## Controlling the density of GaB2PN2 (I-4m2) with the biaxial strain in the (001) plane: a worked exercise

Our target is a density of 4.30 g/cm³ for GaB2PN2 (I-4m2), with a tolerance of 0.01 g/cm³. The quantity to vary is the biaxial strain in the (001) plane. Calculations are done with MACE-MPA-0 in MACE 0.3.16. The allowed settings are 0, +1.2, +2.4 and +3.6 %, and no others.

The first run is at 0 %. It gives 4.34 g/cm³.

The value so far is too high. We know that stretching a crystal usually lowers its density. This tells us which side to search. The next setting is +1.2 %, and it gives 4.30 g/cm³. This is within the tolerance. The search ends here.